Screening crystals of space group I4mm that contain germanium by bulk modulus

We look for a crystal among 8 crystals of space group I4mm that contain germanium with a bulk modulus of 78.9 GPa. A deviation of up to 0.7 GPa is accepted. Each candidate is calculated separately with the unnamed plane-wave code at the HSE06 level. Earlier calculations give the mean nearest-neighbour distance of each candidate. The table below lists them.

```
candidate  mean nearest-neighbour distance (Å)
SrAuGe3                                   2.75
BaAl2AuGe                                 2.76
SrAgGe3                                   2.79
BaIn2AuGe                                 2.86
BaAuSi2Ge                                 2.72
SrPdGe3                                   2.67
WSiGe                                     2.61
SrCuGe3                                   2.66
```

The choice is guided by earlier results for crystals of space group I4mm that contain germanium. They show that a larger mean nearest-neighbour distance mostly comes with a lower bulk modulus.

We start with BaIn2AuGe. The result is 53.1 GPa. This is too low. So we pick a crystal with a smaller mean nearest-neighbour distance: BaAl2AuGe, at 2.76 Å. It gives 67.0 GPa. From a linear estimate, the target sits at a mean nearest-neighbour distance of about 2.67 Å. SrPdGe3 (2.67 Å) is the closest candidate left. We get 78.4 GPa. This crystal matches the target within the tolerance. The search is done.